### Finding the pressure that gives Co4NiRh (P3m1) a set lattice parameter a

We look for the pressure that brings the lattice parameter a of Co4NiRh (P3m1) to 2.543 Å, to within 0.001 Å, with PET-OMat-S calculations run in UPET 0.3.1. Calculations are limited to the settings 0, 2, 4 and 6 GPa.

The run at 0 GPa comes first and returns 2.552 Å.

So far the result is too high, and pressure usually shortens the lattice parameters. The search therefore moves to 2 GPa and obtains 2.543 Å.

That meets the target 2.543 Å within the tolerance. Search complete after two runs.